At which share of Ir replaced by Co does the lattice parameter b of IrSi (Pnma) come to 3.2190 Å, within 0.0200 Å? Calculations with LDA in SIESTA 5.4.2 answer the question. For this question, the data set offers runs at 0, 25, 50 and 100 % and nowhere else.

The first run, at 25 %, gives 3.0791 Å. The value lies below the target. A single run cannot tell the direction, so we try 0 % next and obtain 3.2135 Å. This lies within the tolerance, so the search stops.